# Which of the crystals that contain gold has the wanted density

We want a crystal with a density of 11.326 g/cm³, to within 0.300 g/cm³, from a list of 11 crystals that contain gold. The calculations, with PBEsol in VASP, go one candidate at a time.

To guide the choice, the table below gives the mean atomic mass of each candidate, which is known in advance.

```
candidate,structure,mean atomic mass (u)
AlFe3AuB7,Pm,38.9
LiAu2,CdI2 type,133.6
Ag3Au,P-6m2,130.1
Cs2AgAuO2,Amm2,100.4
MnAu2GeS4,I-42m,81.2
La2Al6CuAu,P4mm,70.0
AlCoAu,P3m1,94.3
Ag4AuPdSn2,Pm,121.5
MgInAu2Sn,P-6m2,130.4
CdAu,R-3m,154.7
ZnAu2SiS4,Pmn2_1,77.0
```

Among crystals that contain gold, a higher mean atomic mass has mostly gone together with a higher density in earlier results, and the search makes use of this.

The first candidate is ZnAu2SiS4, whose density comes out at 6.356 g/cm³. The last result lies below the target, which calls for a higher mean atomic mass. The candidate Ag3Au, at 130.1 u, yields 12.935 g/cm³. Joining the last two results with a straight line points to a mean atomic mass near 117.1 u. The closest remaining candidate is Ag4AuPdSn2, at 121.5 u, which yields 11.413 g/cm³. This result is within the tolerance, and so this crystal is the answer to the search.